So, for Zn3Ag3Sn2 (Pm), we're looking for the biaxial strain in the (010) plane where the mean nearest-neighbour distance comes out at 2.727 Å, within 0.001 Å. Each run is a PBEsol calculation in VASP 6.6.1. The runs available to us cover -0.5, 0, +0.5 and +1 %, and nothing in between.

Starting with 0 %, the result is 2.722 Å. With the value too low, and given that stretching a crystal usually moves its atoms apart, the next setting to try is +1 %. It gives 2.727 Å. Here the result is inside the tolerance, and the search is done after two runs.